**Target transverse speed of sound among crystals that contain boron**

Among 15 crystals that contain boron, we search for one with a transverse speed of sound of 3.1 km/s, within 0.1 km/s. Candidates are calculated one at a time with PBEsol in the unnamed code. The table lists the known mean atomic mass of every candidate.

```
candidate  structure  mean atomic mass (u)
Fe5B2           C2/c                 42.98
B6AsN5          P31m                 17.48
AlMo2B2         Cmmm                 48.10
In5BN6          P31m                 55.75
B5SbAs3P         R3m                 43.16
AlCu2BSe4        I-4                 60.10
WB3             R-3m                 54.07
VCrB4           Pmma                 24.36
BPO4             I-4                 17.63
Mo5B6           Cmmm                 49.51
Fe6Ge2B        P-62m                 54.57
PdW2B2          Immm                 99.14
YAg2B2C       I4/mmm                 56.38
B3As2N        Cmc2_1                 32.71
Ba3BPO3     P6_3/mmc                 62.72
```

Earlier results for crystals that contain boron show that those with a higher mean atomic mass mostly have a lower transverse speed of sound, which guides the choice.

First, YAg2B2C is calculated: 2.8 km/s. The result is too low. Next is Fe6Ge2B, whose mean atomic mass is lower (54.57 u), giving 3.3 km/s. This is too high, so a crystal with a higher mean atomic mass is next: In5BN6, at 55.75 u. It gives 3.2 km/s. This is within tolerance of the target, 3.1 km/s, so this crystal is the one sought. The search took three runs.